Among 12 crystals that contain oxygen, we look for one that reaches a band gap of 0.760 eV, within 0.100 eV, calculating each candidate with PBE in CP2K. The table below lists the formation energy of every candidate, taken from earlier calculations.

```
candidate,structure,formation energy (eV/atom)
SiSn3O8,Pmmm,-1.6222
ZrTeO,half-Heusler,-0.7924
NbPbO3,cubic perovskite,-1.9758
Sr3HfSnO7,I4mm,-2.7514
RbYHf2O6,P4/mmm,-3.2139
Cs2KScV2O8,P3m1,-2.5459
LuTaO4,Cmmm,-3.1864
Ba2CaHf3O9,P4/mmm,-3.3963
Li2GaInO4,P2/m,-1.7651
LaLuTi2O6,P4/mmm,-2.9728
ZrZnO3,R3c,-2.5409
ZrHf2TiO8,P2,-3.4181
```

The choice follows a trend from earlier results for crystals that contain oxygen: those with a higher formation energy mostly have a smaller band gap.

For Li2GaInO4, the first candidate, the calculated band gap is 2.564 eV. This is too high, so the next candidate has a higher formation energy: ZrTeO, with -0.7924 eV/atom. It gives 0.584 eV. The value falls short, so the search moves to a lower formation energy. SiSn3O8, at -1.6222 eV/atom, returns 0.780 eV. With this result, the search has found the crystal it needs.